The target is a surface energy of 1.64 J/m², within 0.05 J/m², among 14 films that contain magnesium. Each candidate is calculated separately with MACE-MPA-0 in MACE 0.3.16.

Earlier calculations supply the following values of mean nearest-neighbour distance:

| candidate | crystal structure | film | mean nearest-neighbour distance (Å) |
|---|---|---|---|
| MgZnSe2(10-10) | R-3m | 5.5 Å | 2.4428 |
| Mg3Zn2CdTe6(10-10) | P31m | 6.7 Å | 2.6892 |
| MgZn4O5(100) | I-4 | 3.6 Å | 1.8490 |
| MgCdSe2(110) | I-42d | 6.4 Å | 2.5622 |
| MgPbSeS(11-20) | R3m | 8.0 Å | 2.5804 |
| MgAu2Sn2Pb(11-20) | R3m | 9.2 Å | 2.8148 |
| MgGaInO4(11-20) | R3m | 5.1 Å | 1.9665 |
| MgS(001) | rock salt | 15.5 Å | 2.5725 |
| Mg4Sb2O(001) | I4/mmm | 7.2 Å | 2.4114 |
| Mg3ZnO4(11-20) | P3m1 | 8.2 Å | 1.9499 |
| MgZnCd2S4(11-20) | P3m1 | 10.0 Å | 2.4272 |
| MgHf2O5(001) | Cmcm | 15.5 Å | 1.9966 |
| MgGaNi2(110) | Heusler | 8.3 Å | 2.5201 |
| Mg3P2(11-20) | P-3m1 | 8.3 Å | 2.5511 |

Earlier results for films that contain magnesium show that those with a larger mean nearest-neighbour distance mostly have lower values of surface energy. This guides the choice.

1. The first candidate is MgZnCd2S4(11-20), with a surface energy of 0.33 J/m².
2. Too low. Moving to a smaller mean nearest-neighbour distance, the next candidate is MgZn4O5(100) (1.8490 Å), which yields 1.65 J/m².

This is the crystal that was looked for, and the search ends.